Among 10 crystals of space group R3m that contain selenium, one with a maximum zone-centre phonon frequency without LO shift of 224 cm⁻¹ (tolerance 6 cm⁻¹) is sought. Each candidate is calculated in turn with r2SCAN in the unnamed plane-wave code. From earlier calculations, the candidates have the following volumes per atom.

```json
[
  {"candidate": "Mg2SeS", "volume per atom (Å³)": 24.439},
  {"candidate": "Zn3HgSeS3", "volume per atom (Å³)": 21.813},
  {"candidate": "Cd5Se2S3", "volume per atom (Å³)": 26.725},
  {"candidate": "ZnHgTeSe", "volume per atom (Å³)": 28.920},
  {"candidate": "CdHgTeSe", "volume per atom (Å³)": 32.305},
  {"candidate": "Zn2TeSe", "volume per atom (Å³)": 25.623},
  {"candidate": "Zn5Te4Se", "volume per atom (Å³)": 27.383},
  {"candidate": "Cd5Te2SeS2", "volume per atom (Å³)": 29.829},
  {"candidate": "SnPb3Te2Se2", "volume per atom (Å³)": 31.576},
  {"candidate": "Hg5Se4S", "volume per atom (Å³)": 28.837}
]
```

Among crystals of space group R3m that contain selenium, a larger volume per atom has mostly gone with a lower maximum zone-centre phonon frequency without LO shift in earlier results, and the choice follows this.

1. Start with SnPb3Te2Se2: 144 cm⁻¹.
2. The result is too low. Zn5Te4Se, with the smaller volume per atom of 27.383 Å³, follows and gives 221 cm⁻¹.

This matches 224 cm⁻¹ within the tolerance, so this crystal is the one looked for.